Exercise: find the shear strain between [010] and [001] for which the minimum direct gap of Si3Ge3N8 (C2) equals 3.247 eV to within 0.010 eV. We use LDA, as implemented in VASP. Only the settings 0, +1.5, +3 and +4.5 % are available for the calculations.

A first calculation at +3 % yields 3.180 eV. The value falls short of the target. We do not yet know the direction of change, so a second run is made at 0 %. The result is 3.280 eV. The linear estimate is +1.0 %. Of the available settings, +1.5 % is nearest. It yields 3.249 eV. That is close enough to 3.247 eV. No further run is needed.